For ScAuCl4 (C2/m), the volume per atom depends on the pressure. Runs with PBE+D3(BJ) in GPAW 26.7.0 are used to find where it equals 22.3 Å³, within 0.2 Å³. Only the settings 0, 1.5, 3 and 6 GPa can be computed.

At 0 GPa, the calculation yields 25.8 Å³. The value so far is too high. It is known that pressure lowers the volume per atom. The next setting is therefore 1.5 GPa, on the side this points to. It gives 23.5 Å³.

A further step in the same direction is needed. The run at 3 GPa gives 22.3 Å³. The tolerance is satisfied. The search therefore ends.